# Searching films with (11-20) faces for a target surface energy

Goal of this workflow: among 15 films with (11-20) faces, find one whose surface energy is within 0.100 J/m² of 1.358 J/m². The candidates are calculated one at a time in SevenNet at the SevenNet-l3i5 level.

Earlier calculations give the mean nearest-neighbour distance of all candidates, collected in the following table.

| candidate | crystal structure | film | mean nearest-neighbour distance (Å) |
|---|---|---|---|
| Al4CuRu(11-20) | R-3m | 4.1 Å | 2.460 |
| Cu2Pt(11-20) | CdI2 type | 4.0 Å | 2.486 |
| VN(11-20) | WC type | 9.5 Å | 2.007 |
| TaNbC2(11-20) | R-3m | 4.7 Å | 2.181 |
| ZnCdNiSn(11-20) | P3m1 | 6.3 Å | 2.530 |
| KYF4(11-20) | R-3m | 8.1 Å | 2.271 |
| CoCuPt(11-20) | P3m1 | 4.0 Å | 2.376 |
| CuAuSn2(11-20) | P-3m1 | 6.3 Å | 2.685 |
| CoNiCu4(11-20) | R-3m | 5.7 Å | 2.332 |
| AlGa2Sb2As(11-20) | P3m1 | 6.4 Å | 2.560 |
| SrCa4S5(11-20) | R-3m | 8.1 Å | 2.744 |
| AlGaO3(11-20) | R3c | 9.7 Å | 1.869 |
| HfWN2(11-20) | P-6m2 | 8.9 Å | 2.117 |
| NaBiTe2(11-20) | R-3m | 6.8 Å | 3.099 |
| Al2TeC(11-20) | R3m | 5.4 Å | 2.064 |

The search draws on a trend seen in earlier results for films with (11-20) faces: a larger mean nearest-neighbour distance mostly comes with a lower surface energy.

First up is CoNiCu4(11-20). The calculation gives a surface energy of 1.212 J/m².

Since we fell short, the next choice is KYF4(11-20), with a smaller mean nearest-neighbour distance of 2.271 Å. Its result is 0.381 J/m².

For KYF4(11-20), the value went the wrong way despite the rule of thumb. The mean nearest-neighbour distance does not tell the whole story. Since we fell short, the next choice is AlGaO3(11-20), with a smaller mean nearest-neighbour distance of 1.869 Å. Its result is 1.504 J/m².

The last two results, joined by a straight line, point to a mean nearest-neighbour distance near 1.921 Å. Running VN(11-20), whose mean nearest-neighbour distance of 2.007 Å is the nearest among those left, gives 3.038 J/m².

With VN(11-20), the result moved away from the target. The mean nearest-neighbour distance is a useful guide here, but not a complete one. We need to come down, so we try HfWN2(11-20), whose mean nearest-neighbour distance of 2.117 Å is larger. The calculation gives 1.353 J/m².

That matches 1.358 J/m² within the tolerance, so this crystal is the one, found after five runs.